This search asks which of 13 crystals of three elements reaches a formation energy of -0.5219 eV/atom, within 0.0600 eV/atom. The formation energy is computed for a single candidate at each step, with LDA in VASP.

Here is the mean nearest-neighbour distance of each candidate, as found in earlier calculations.

| candidate | structure | mean nearest-neighbour distance (Å) |
|---|---|---|
| Al3As2P | Imm2 | 2.3879 |
| TiNbRu2 | Heusler | 2.6629 |
| YAlO3 | R32 | 1.9908 |
| Ta2SiGe | Cmmm | 2.5682 |
| Sc7BN8 | Cmmm | 2.1215 |
| Al6NiRu | P-6m2 | 2.4537 |
| Zr3Si3N8 | R3 | 1.8022 |
| Al4CuRh | I422 | 2.5209 |
| TiNiSn | Amm2 | 2.4849 |
| TiMoN2 | P-3m1 | 2.1157 |
| AlCo6Mo | P4/mmm | 2.4548 |
| Hf3Ga3Mo2 | P6_3/mcm | 2.6687 |
| InCu6Sn | P-6m2 | 2.5650 |

Earlier results give us a hint for crystals of three elements. Those whose mean nearest-neighbour distance is larger mostly have a formation energy that is higher, so we pick candidates with that in mind.

1. First up is Al4CuRh. Its formation energy is -0.4607 eV/atom.
2. That is too high, so the next candidate should have a smaller mean nearest-neighbour distance: TiNiSn, with 2.4849 Å. It gives -0.2217 eV/atom.
3. With TiNiSn, the result went the wrong way, so the mean nearest-neighbour distance clearly is not the whole story. We keep searching. With the result above the target, the next choice is Al6NiRu, which has a smaller mean nearest-neighbour distance of 2.4537 Å. Its result is -0.4413 eV/atom.
4. Since the result is above the target, we pick a crystal with a smaller mean nearest-neighbour distance, namely Al3As2P (2.3879 Å). It gives -0.5094 eV/atom.

This is close enough, so the search ends with this crystal after four runs.